For BaCaZrHfO6 (I-4), we seek the biaxial strain in the (100) plane that brings the volume per atom to 13.719 Å³, allowing a deviation of 0.020 Å³. The values come from VASP 6.6.1 calculations with r2SCAN. Calculations are available at -1, -0.5, 0, +0.5 and +1 % and at no other settings.

Starting at 0 % gives a value of 13.805 Å³. With the current result too high, the next step follows from the fact that stretching a crystal usually gives it more volume. That step is -1 %, and its value is 13.632 Å³.

According to a straight line through the two most recent results, the target lies at about -0.50 %. Since the nearest setting available is -0.5 %, the next run is made there and gives 13.719 Å³. The target of 13.719 Å³ is thereby met within the tolerance, after three runs in all.